I looked for the strain along [010] under uniaxial stress that brings the density of TaNb2N3 (Amm2) to 10.408 g/cm³, within 0.020 g/cm³, using PBEsol in VASP 6.6.1 and trying one setting after another. I should add that I can only run the calculations at 0, +1.5, +3 and +4.5 % and at nothing in between.

To begin with I tried 0 %, which gave 10.624 g/cm³.

Since the value was too high and stretching a crystal usually lowers its density, the sensible next step was +1.5 %. It gave 10.540 g/cm³.

A straight line through the last two runs reaches the target at about +3.9 %, and the nearest setting available is +4.5 %, which gave 10.368 g/cm³.

The results at +1.5 % and +4.5 % lie on either side of the target, so I ran +3 %, which sits between them. It came out at 10.456 g/cm³.

No setting reached the target in the end. +3 % and +4.5 % are neighbours among the available settings, and 10.408 g/cm³ lies between their results, yet neither result falls within the tolerance. The closer of the two is +4.5 %, with 10.368 g/cm³, and a straight line between them reaches the target at about +3.8 %.

Here are all the runs I just described, in the order I made them:

<table>
<tr><th>strain (%)</th><th>density (g/cm³)</th></tr>
<tr><td>0</td><td>10.624</td></tr>
<tr><td>1.5</td><td>10.540</td></tr>
<tr><td>4.5</td><td>10.368</td></tr>
<tr><td>3</td><td>10.456</td></tr>
</table>